### Which biaxial strain in the (001) plane gives HfSnO4 (Cmmm) the strain normal to the plane we want?

The task is to find the biaxial strain in the (001) plane at which HfSnO4 (Cmmm) has a strain normal to the plane of 0.328 %, within 0.060 %, using PET-OMat-S calculations in UPET. The search is confined to -1, -0.5, +0.5 and +1 %, as these are the only settings at which runs can be made.

The first run, at −1 %, gives 0.662 %.

The result so far is too high, and physics points the way: a crystal that is stretched in a plane usually gets thinner across it. Moving accordingly to +0.5 % gives −0.301 %.

Going by a straight line through the last two runs, the target should be near −0.48 %. The nearest setting, −0.5 %, produces 0.323 %.

That meets the target within the tolerance, so no further runs are needed.